## Which of the crystals that contain lanthanum has the band gap I want?

The question now is which of 10 crystals that contain lanthanum has a band gap of 2.7 eV, to within 0.1 eV. I calculate the band gap with DD-RSH-CAM in VASP 6.6.1, one candidate at a time. The crystal structures had been relaxed beforehand with a different method, r2SCAN.

What I have to start with is the mean atomic mass of each candidate, listed below.

```
candidate           mean atomic mass (u)
LaScSe3 (Pnma)                        84
LaYSe3 (Pnma)                         93
La2HSeSF (P3m1)                       68
LaYAl2O6 (P4/mmm)                     38
LaAl2BiO6 (P4/mmm)                    50
LaLuSe3 (Pnma)                       110
La2O3 (P-3m1)                         65
La2HS2F (P-6m2)                       60
La2HSe2F (P-6m2)                      76
LaInSe3 (Pnma)                        98
```

Earlier results tell me that, for crystals that contain lanthanum, the band gap mostly goes down when the mean atomic mass goes up. This guides which candidate I try next.

1. Starting with LaInSe3, I get 1.8 eV.
2. The result is too low. The next candidate should have a lower mean atomic mass, so I take LaScSe3, with 84 u, and obtain 2.6 eV.

This is close enough to the target of 2.7 eV, so I stop here with this crystal after two runs.